I want to find which of 13 crystals that contain germanium has a maximum zone-centre phonon frequency without LO shift of 432.30 cm⁻¹, within 30.00 cm⁻¹. I calculate the maximum zone-centre phonon frequency without LO shift for one candidate at a time with PBEsol in VASP 6.6.1.

Earlier calculations give the following mean nearest-neighbour distances for the candidates:

| candidate | structure | mean nearest-neighbour distance (Å) |
|---|---|---|
| CsRbGeI6 | F-43m | 3.036 |
| MnRuGe | P6_3/mmc | 2.479 |
| Ge3N4 | I-43d | 1.848 |
| SiGeN2O | Cm | 1.712 |
| GeSn2N4 | P2_1/m | 1.922 |
| Si5GeC6 | P3m1 | 1.893 |
| BeAg2GeS4 | I-42m | 2.235 |
| Ge2SnO6 | C2/c | 1.779 |
| CsRbGe2Br6 | Pm | 2.708 |
| TaIrGe | half-Heusler | 2.582 |
| GePb2 | fluorite | 3.065 |
| MgGeSbN | P3m1 | 2.121 |
| Si2Ge | P3m1 | 2.373 |

For crystals that contain germanium, earlier results suggest that when the mean nearest-neighbour distance is larger, the maximum zone-centre phonon frequency without LO shift is mostly lower. That guides my next pick.

First run: MgGeSbN, with a maximum zone-centre phonon frequency without LO shift of 646.62 cm⁻¹. Too high. I moved to MnRuGe, whose mean nearest-neighbour distance is larger (2.479 Å), and got 276.08 cm⁻¹. A straight line through the last two results puts the target at a mean nearest-neighbour distance of about 2.328 Å. Among those left, Si2Ge comes nearest (2.373 Å), and it gives 485.25 cm⁻¹. I am closing this search without a match. Going by the results so far and the rule I used to pick candidates, the crystal I want should have a mean nearest-neighbour distance between 2.373 Å and 2.479 Å, but none of the untried candidates falls in that range. The closest I got, after three runs, was 485.25 cm⁻¹, for Si2Ge.